# Searching crystals that contain rhodium for a chosen maximum zone-centre phonon frequency without LO shift

Among 15 crystals that contain rhodium, one with a maximum zone-centre phonon frequency without LO shift of 382 cm⁻¹, within 9 cm⁻¹, is wanted. The calculations are done with SevenNet-l3i5 in SevenNet, candidate by candidate. We already have the mean atomic mass for all candidates, as listed below.

\begin{tabular}{lr}
\hline
candidate & mean atomic mass (u) \\
\hline
NbRhIr2 (P4/mmm) & 145.1 \\
Al4CoRhIr2 (P4/mmm) & 81.8 \\
MnAl4NiRh2 (Cmmm) & 53.4 \\
Zr3Al3PdRh2 (P-62m) & 74.1 \\
In2Cu3Rh3 (R-3m) & 91.1 \\
LiRh (WC type) & 54.9 \\
Ti2Al5Co2Rh5 (P4mm) & 61.6 \\
Pt2Rh (CdI2 type) & 164.4 \\
Co2Rh3Ru (C2/m) & 87.9 \\
CoRh (P3m1) & 80.9 \\
TaPd3Rh5 (Imm2) & 112.8 \\
Al7Co4Rh (Pmmm) & 44.0 \\
Li2GaRh (F-43m) & 46.6 \\
Co2NiRh (P3m1) & 69.9 \\
Al4CuRh (I422) & 45.7 \\
\hline
\end{tabular}

For crystals that contain rhodium, a higher mean atomic mass has mostly gone together with a lower maximum zone-centre phonon frequency without LO shift in earlier results, and this helps us decide which candidate to try.

We begin with CoRh. Its maximum zone-centre phonon frequency without LO shift comes out as 335 cm⁻¹. The value lies below the target. We therefore choose a crystal with a lower mean atomic mass, namely Ti2Al5Co2Rh5 (61.6 u), which gives 377 cm⁻¹. With a result this close to 382 cm⁻¹, this crystal is the answer, found after two runs.